## Finding the biaxial strain in the (001) plane that gives CoNi2RuSi8 (P4mm) the wanted volume per atom

Our question is this: which biaxial strain in the (001) plane brings the volume per atom of CoNi2RuSi8 (P4mm) to 13.561 Å³, to within 0.008 Å³? To find out, we run calculations with PET-OMat-S in UPET. We can only run the calculations at the following settings: -1, -0.5, 0, +0.5 and +1 %. Values in between are not available.

The calculation at +1 % comes first and gives 13.729 Å³. So far the value is too high. Here some physics helps: stretching a crystal usually gives it more volume. Following that, we try 0 % and get 13.646 Å³. A linear estimate based on the last two runs points to about −1.02 %. At −1 %, the nearest available setting, the result is 13.562 Å³. This result is within the tolerance, and we are done after three runs.